Volume per atom of Ge2SnN4 (Pm) as a function of strain along [100] under uniaxial stress

This search looks for the strain along [100] under uniaxial stress that gives Ge2SnN4 (Pm) a volume per atom of 14.03 Å³, with a tolerance of 0.01 Å³. All runs use MACE-MPA-0 in MACE 0.3.16. The available settings are limited to -2.25, -1.5, -0.75 and 0 %.

The run at 0 % comes first and gives 14.08 Å³.

So far the value was too high. The next setting, -0.75 %, lies on the side indicated by the fact that stretching a crystal usually gives it more volume. Its result was 14.03 Å³.

This meets the target of 14.03 Å³ within the tolerance, and the search stops after two runs.